### Among crystals of space group Imm2 that contain oxygen: finding a crystal with a given effective electron mass

The task was to find a crystal with an effective electron mass of 0.30 mₑ, within 0.05 mₑ, among 16 crystals of space group Imm2 that contain oxygen. Calculations used PBEsol in VASP, one crystal after another.

Each candidate had a minimum direct gap from previous calculations. These values are listed below.

\begin{tabular}{lr}
\hline
candidate & minimum direct gap (eV) \\
\hline
SrHfGa2O6 & 3.084 \\
MgZn4O5 & 0.994 \\
HfTiGeO6 & 0.724 \\
TiSiGeSnO8 & 1.915 \\
SrCaTi2O6 & 2.267 \\
AlInCu2O4 & 1.115 \\
Zn6CdO7 & 0.339 \\
LaSc3O6 & 3.569 \\
CaZrAl2O6 & 3.611 \\
Ge2N2O & 3.066 \\
LaLuAl2O6 & 4.356 \\
KYPdO3 & 0.867 \\
HfTiSiGeO8 & 1.400 \\
K4HfCO6 & 3.463 \\
SrZrAl2O6 & 3.468 \\
ZnSiO3 & 2.506 \\
\hline
\end{tabular}

Earlier results for crystals of space group Imm2 that contain oxygen showed a pattern. Those with a larger minimum direct gap mostly had a larger effective electron mass. This guided the choice.

1. We started with K4HfCO6. It gave 0.55 mₑ.
2. The result was above the target. We chose Ge2N2O, whose minimum direct gap was smaller at 3.066 eV. It gave 0.33 mₑ.

The crystal matched the target. We stopped here.